The pressure is sought at which the maximum zone-centre phonon frequency without LO shift of InCuO2 (R-3m) comes to 669.0 cm⁻¹ (tolerance 2.0 cm⁻¹). Method: PBEsol in Quantum ESPRESSO. The search is restricted to the settings 0, 1.5, 3 and 6 GPa.

A first run at 0 GPa yields 659.9 cm⁻¹. Since the first run, at an end setting, already gave a value that is too low, only one side is left. Next: 3 GPa, giving 679.3 cm⁻¹.

A straight line through the last two runs reaches the target near 1.4 GPa. The nearest available setting, 1.5 GPa, gives 670.1 cm⁻¹. 1.5 GPa meets the target with 670.1 cm⁻¹. Total: three runs.